# Finding the biaxial strain in its plane that gives GeBiSbTe4 (single layer) the wanted minimum direct gap

This search looks for the biaxial strain in its plane at which the minimum direct gap of GeBiSbTe4 (single layer) equals 0.817 eV, with a tolerance of 0.006 eV. The calculations are done with HSE06@PBE in GPAW 26.7.0. Relaxation of the structures was done separately, with PBE, before the present calculations. Results can be obtained at 0, +0.5, +1 and +2 %, but not at intermediate settings.

A first calculation at 0 % yields 0.929 eV. A value too high at the extreme setting leaves settings on one side only. Of these, +0.5 % comes next. Its result is 0.902 eV. By a linear estimate from the two most recent runs, the target lies at about +2.07 %. At +2 %, the nearest available setting, the result is 0.817 eV. The target was 0.817 eV. This result is within the tolerance, so no further run is needed.

All runs are collected in the following table, in chronological order.

| strain (%) | minimum direct gap (eV) |
|---|---|
| 0 | 0.929 |
| 0.5 | 0.902 |
| 2 | 0.817 |